### Searching crystals of three elements for a target band gap

Here the question is which of 13 crystals of three elements gives a band gap of 2.25 eV. A deviation of 0.20 eV is allowed. The band gap is calculated candidate by candidate, using BLYP in the unnamed plane-wave code. The volume per atom of every candidate is known from earlier calculations. Here they are.

| candidate | volume per atom (Å³) |
|---|---|
| MgSiO3 (R-3) | 9.21 |
| LiTaO3 (cubic perovskite) | 12.66 |
| Li9Bi2Sb (Immm) | 19.11 |
| In3As2P (Imm2) | 30.27 |
| Al2AsN (Cm) | 16.25 |
| ZrHf3O8 (P-42m) | 11.85 |
| LaAgO2 (P6_3/mmc) | 20.52 |
| BaZrN2 (P4/nmm) | 19.15 |
| Al3As2P (Imm2) | 23.34 |
| Zn3CdO4 (Pm) | 13.82 |
| GaPO4 (I-4) | 16.23 |
| BPO4 (I-4) | 11.33 |
| KTaO3 (cubic perovskite) | 13.35 |

For crystals of three elements, earlier results link two properties. When the volume per atom is larger, the band gap is mostly smaller. The search follows this trend. The first candidate is BaZrN2. Its band gap comes out at 1.22 eV. This lies below the target. A smaller volume per atom should help. Al2AsN is taken next, with a volume per atom of 16.25 Å³. The result is 1.34 eV. That is too low. So the next crystal should have a smaller volume per atom. The choice is Zn3CdO4, with a volume per atom of 13.82 Å³. It gives 0.42 eV. This step went the wrong way. Zn3CdO4 was chosen for its volume per atom, but the result moved away. The volume per atom alone does not decide. The search continues. Since the value falls short of the target, I took MgSiO3, whose volume per atom is smaller at 9.21 Å³. The result was 5.78 eV. A linear estimate from the last two results gives a volume per atom of about 12.25 Å³. ZrHf3O8 is nearest among those left. Its volume per atom is 11.85 Å³, and it gives 4.42 eV. The result is above the target. A crystal with a larger volume per atom is needed. KTaO3 has a volume per atom of 13.35 Å³, and it gives 2.14 eV. This is the crystal we were looking for.